Using LDA in VASP 6.6.1, we search for the pressure at which the maximum atomic spin moment of SrZrFe2O6 (P4/mmm) equals 1.19 μB within 0.01 μB. The available runs cover 0, 3, 6 and 9 GPa, and no other settings.

At 6 GPa, the first calculation gives 1.31 μB. This value is above the target. With only one point, the direction is not yet clear, so we try 3 GPa next and get 1.38 μB. A linear estimate based on the last two runs points to about 11.1 GPa. We take the nearest available setting, 9 GPa, which gives 1.20 μB. This lies within the tolerance of the target, so no further runs are needed.